### Adjustment of biaxial strain in the (0001) plane to reach the required band gap of CrFeO3 (R-3)

At which biaxial strain in the (0001) plane does the band gap of CrFeO3 (R-3) come to 0.95 eV, within 0.01 eV? r2SCAN calculations in the unnamed code were used to find out. The calculations could be set up at -2, -1, 0, +1 and +2 % and at no other settings.

The search started at 0 %, which gave 0.89 eV. The first value was below the target. A probe at -1 % was made next and yielded 0.83 eV. A straight-line estimate through the last two results gave roughly +1.0 %. Rounded to the nearest available setting, +1 %, this yielded 0.95 eV. This was within the tolerance, and the search ended after three runs.